# Searching among crystals of space group C2/m for a prescribed longitudinal speed of sound

The question is which of 9 crystals of space group C2/m has a longitudinal speed of sound of 3.41 km/s, to within 0.20 km/s. The longitudinal speed of sound is calculated for one candidate at a time with the unnamed plane-wave code at the PBEsol level. For each candidate the mean nearest-neighbour distance has been computed before, and the results are set out here.

| candidate | mean nearest-neighbour distance (Å) |
|---|---|
| ZrHf2TiN4 | 2.1995 |
| YS2 | 2.4949 |
| IrGe | 2.4968 |
| TiNbCN | 2.1496 |
| Sc4AlInN6 | 2.1600 |
| Si3Ge | 2.3611 |
| CdSn5S6 | 2.7685 |
| HgSn5Se6 | 2.9431 |
| TaV2MoC4 | 2.0809 |

Which candidate to try is decided with reference to crystals of space group C2/m, for which earlier work shows that a larger mean nearest-neighbour distance is mostly accompanied by a lower longitudinal speed of sound. For CdSn5S6, the first crystal calculated, the longitudinal speed of sound is 4.17 km/s. To lower the result, a candidate with a larger mean nearest-neighbour distance is needed, and HgSn5Se6 (2.9431 Å) is calculated next, giving 3.45 km/s. This is the crystal that was looked for, and no further candidates need be examined.